Search over biaxial strain in the (100) plane for TiO2 (I4_1/amd). Target in-plane stress: -7.225 GPa within 0.600 GPa. Each run is a Buckingham calculation in LAMMPS. The choice is limited to -1.6, -0.8, +0.8 and +1.6 %. Runs at other settings are not possible.

The search starts at -0.8 %, which gives -3.324 GPa. More stretching needs more tensile stress. The value so far is too high. So -1.6 % is tried next. It gives -6.999 GPa. This lies within the tolerance. The search ends.